Biaxial strain in the (0001) plane required for a given in-plane stress of LaNi5 (P6/mmm)

Question: at which biaxial strain in the (0001) plane does the in-plane stress of LaNi5 (P6/mmm) reach −1.522 GPa, within 0.300 GPa? Calculations with PBEsol in VASP 6.6.1 are used to answer it. Runs are possible only at the following settings: -1, -0.5, +0.5 and +1 %.

A first calculation at −1 % gives −2.855 GPa. So far the result is too low. It is known that more stretching needs more tensile stress. The next setting is therefore −0.5 %, and it yields −1.387 GPa. This meets the target of −1.522 GPa within the tolerance, and the search is complete after two runs. Interpolated between the calculated points, exactly −1.522 GPa lies at about −0.546 %.